To find the pressure at which CuSn (NiAs type) attains a Drude plasma energy of 8.366 eV, within 0.005 eV, we performed a series of PBEsol calculations with VASP. Since runs are possible only at 0, 3, 6 and 9 GPa, the answer is restricted to these values.

We began at 0 GPa, where the calculation yields 8.278 eV. With the first run at the edge of the range giving too low a value, the search could continue in one direction only, and the run at 6 GPa then gave 8.379 eV.

As the target is bracketed by 0 GPa and 6 GPa, we next calculated at 3 GPa, which lies between them, and found 8.355 eV. The search ended without a suitable setting. The results for the neighbouring settings 3 GPa and 6 GPa bracket the target of 8.366 eV, but neither lies within the tolerance. The closer of the two is 3 GPa, at 8.355 eV, and linear interpolation between them places the target at about 4.4 GPa.

For completeness, every run discussed in this section is collected in the following table, arranged in the order in which it was carried out.

| pressure (GPa) | Drude plasma energy (eV) |
|---|---|
| 0 | 8.278 |
| 6 | 8.379 |
| 3 | 8.355 |